**Search over share of C replaced by Si for a target density in C (diamond)**

We looked for the share of C replaced by Si at which C (diamond) has a density of 3.5 g/cm³, to within 0.1 g/cm³, using PBEsol in VASP. The possible settings were 0, 25, 62.5, 87.5 and 100 %, and runs were restricted to these.

The search began at 62.5 %. The result was 2.9 g/cm³. The value was below the target. Since the direction was not yet known, we tried 0 % next and got 3.5 g/cm³. The value was within the tolerance, so we stopped after two runs.